We determine, with PBE+D3 calculations in VASP 6.6.1, the biaxial strain in the (001) plane that brings the density of ZnSe (zinc blende) to 5.356 g/cm³ within 0.005 g/cm³. The available settings are limited to -2.4, -1.6, -0.8 and 0 %.

The first run, at -0.8 %, gives 5.318 g/cm³. It is known that stretching a crystal usually lowers its density. With the value so far too low, the search moves to -1.6 %, which yields 5.353 g/cm³. This meets the target: -1.6 %, with 5.353 g/cm³.